Suppose we need the uniaxial stress of TiNiO3 (R-3) to be −2.694 GPa, within 0.500 GPa. Calculations with PET-OMat-S in UPET tell us which strain along [1-100] under uniaxial stress achieves this. Calculations are available only at the following settings: -2.4, -1.2, +1.2 and +2.4 %.

The first run, at −2.4 %, gives −5.626 GPa. With the result too low, we can rely on a simple physical fact: more stretching needs more tensile stress. The setting that this suggests next is +1.2 %, and it gives 2.619 GPa. The last two runs, joined by a straight line, suggest about −1.1 %. We therefore try −1.2 %, the nearest available setting, which gives −2.792 GPa. That is close enough to the target of −2.694 GPa, and the search stops.